Using r2SCAN in VASP 6.6.1, we search for the biaxial strain in the (001) plane at which the density of states near the Fermi level of FePt (P4/mmm) equals 0.59 states/eV per atom to within 0.01 states/eV per atom. The calculations, however, can be carried out only at -1.6, -0.8, 0, +0.8 and +1.6 %, so any answer has to come from among these settings.

At +0.8 %, the first calculation gives a value of 0.64 states/eV per atom.
That lies above the target. With only one run we do not yet know which way to move, so we add a run at 0 %, which yields 0.61 states/eV per atom.
A straight line through the last two runs reaches the target at about -0.53 %. The nearest available setting is -0.8 %, which gives 0.59 states/eV per atom.
That falls within the tolerance, so no further runs are needed, and the search is complete after three runs.

All of the runs described above appear in the table below, which keeps them in the order in which they were made.

| strain (%) | DOS within 0.2 eV of the Fermi level (states/eV per atom) |
|---|---|
| 0.8 | 0.64 |
| 0 | 0.61 |
| -0.8 | 0.59 |